### Searching crystals of space group I-4m2 for a given band gap

We search 13 crystals of space group I-4m2 for a band gap of 4.90 eV, allowing 0.08 eV. The candidates are calculated one after another with r2SCAN, using GPAW 26.7.0. The formation energy of the candidates, from earlier calculations, is as follows.

| candidate | formation energy (eV/atom) |
|---|---|
| Sc2GeTe4 | -0.95 |
| AlIn2Sb2P | -0.28 |
| PbBiSbTe4 | -0.15 |
| TlAuSe2 | -0.01 |
| Ge5Pb | 0.12 |
| Zn3Se2S | -0.90 |
| KInF4 | -2.74 |
| CsNaPdI2Br4 | -1.09 |
| GaPbBiTe4 | -0.13 |
| In2BSbAs2 | 0.13 |
| NbSi2BiO8 | -2.45 |
| YScIn2N4 | -0.96 |
| Hf4CN2 | -1.40 |

For crystals of space group I-4m2, earlier results show that formation energy and band gap mostly move in opposite directions: a higher formation energy usually means a smaller band gap. The choice follows from this. The search starts with AlIn2Sb2P, which gives 0.65 eV. Since the value is too low, we choose KInF4, whose formation energy is lower, at -2.74 eV/atom. Its result is 4.87 eV. Its value matches the target of 4.90 eV within the tolerance, and the search stops after two runs.